What pressure puts the mean nearest-neighbour distance of NaLiSO (P3m1) at 1.93 Å? Within 0.01 Å is good enough. We try settings one by one with PBE in VASP 6.6.1. Runs are possible at 0, 5, 10 and 20 GPa. That's the full list.

First run: 0 GPa. Result: 2.03 Å. Our value is too high. Because pressure usually brings the atoms closer together, the next step is 5 GPa. It gives 1.97 Å. The straight line through the last two results reaches the target near 8.3 GPa. So next is 10 GPa, the closest we have. That gives 1.93 Å. That is within the tolerance. We stop here.